Among 12 crystals of space group I4/mmm, we look for one with a minimum direct gap of 1.757 eV, within 0.090 eV. The minimum direct gap is calculated with PBEsol in VASP for one candidate after another. Each candidate's mean atomic mass is already available. The table below collects these values.

| candidate | mean atomic mass (u) |
|---|---|
| Ga2InN3 | 49.38 |
| Lu2InN3 | 84.46 |
| Ba3PtO4 | 83.88 |
| Sn2Pb3O7 | 80.92 |
| Ca2ZnCl2O2 | 35.49 |
| Ca4Bi2O | 84.90 |
| Ca5S4O | 34.46 |
| Na2Li2I2O | 47.09 |
| K3Ca2Cl7 | 37.13 |
| SnO2 | 50.24 |
| Lu2MgO4 | 62.61 |
| Mg3Zn2O5 | 28.37 |

For crystals of space group I4/mmm, earlier results suggest that mean atomic mass and minimum direct gap mostly move in opposite directions. A candidate with a higher mean atomic mass is therefore likely to have a smaller minimum direct gap, and we choose accordingly. The first candidate is Mg3Zn2O5, and its minimum direct gap comes out as 3.101 eV. Since we are above the target, we choose a crystal with a higher mean atomic mass. SnO2, at 50.24 u, gives 1.714 eV. This crystal meets the requirement, which completes the search.